The question is which of 9 calcium-doped crystals that contain sulfur has a change in volume per atom of 2.63 %, within 0.09 %. The change in volume per atom is calculated for one candidate at a time with PBEsol in the unnamed code. For reference, distance to the site's neighbours is listed below for all candidates, taken from calculations made earlier.

| candidate | crystal structure | defect | mean distance to neighbours (Å) |
|---|---|---|---|
| Mg2AlAgS4 | I-42m | Ca-doped, cell of 64 atoms | 2.6470 |
| ScTlS2 | P6_3/mmc | Ca-doped, cell of 32 atoms | 2.9309 |
| CuInS2 | I-42d | Ca-doped, cell of 32 atoms | 2.6423 |
| Cu2ZnSnS4 | I-42m | Ca-doped, cell of 32 atoms | 2.6192 |
| CdS | zinc blende | Ca-doped, cell of 32 atoms | 2.6669 |
| PbS | rock salt | Ca-doped, cell of 54 atoms | 2.8622 |
| ZnS | wurtzite | Ca-doped, cell of 36 atoms | 2.6120 |
| Sr2GeS4 | P2_1/m | Ca-doped, cell of 28 atoms | 2.9462 |
| Na2PS3 | C2/m | Ca-doped, cell of 36 atoms | 2.8320 |

Earlier results for calcium-doped crystals that contain sulfur show that those with a larger distance to the site's neighbours mostly have a smaller change in volume per atom. This was used to guide the choice of candidates.

For Ca-doped CdS, the first candidate, a change in volume per atom of 1.27 % is calculated.

The value lies below the target, and a candidate with a smaller distance to the site's neighbours is taken: Ca-doped ZnS (2.6120 Å), which gives 2.65 %.

This crystal is therefore the one that was sought, and the search ends after two runs.